Search for the thickness of a film with (10-10) faces that yields a target band gap in MgTe (wurtzite)

For MgTe (wurtzite), the thickness of a film with (10-10) faces yielding a band gap of 2.43 eV to within 0.02 eV is sought. PBEsol calculations with VASP 6.6.1 are used for this purpose. Only the settings 4, 7.9, 11.9 and 15.8 Å were accessible to the calculations.

The search is started at 4 Å, where 2.87 eV is obtained.

The value from the first run at an extreme setting was found to be too high, which left settings on one side only. 7.9 Å was taken next and gave 2.48 eV.

The last step went in the right direction but not far enough, so 15.8 Å is tried next, giving 2.40 eV.

The target is bracketed by the runs at 7.9 Å and 15.8 Å. An intermediate setting, 11.9 Å, gives 2.44 eV.

The tolerance is therefore satisfied, and the search was completed after four runs.